The aim was to find the pressure that brings the shortest interatomic distance of BaMn2As2 (I4/mmm) to 2.365 Å, within 0.001 Å. I calculated it with PBEsol in the unnamed plane-wave code. My runs can be set up at 0, 0.3, 0.7 and 1.5 GPa and nowhere else.

A first calculation at 0 GPa gives 2.372 Å. So far the value is too high. Since pressure usually brings the atoms closer together, I moved to 0.7 GPa, which gives 2.368 Å. Taking the last two runs and joining them by a straight line gives about 1.22 GPa for the target. Running 1.5 GPa, the closest available, gives 2.364 Å. That result lies close enough to the target of 2.365 Å, and the search stops after three runs.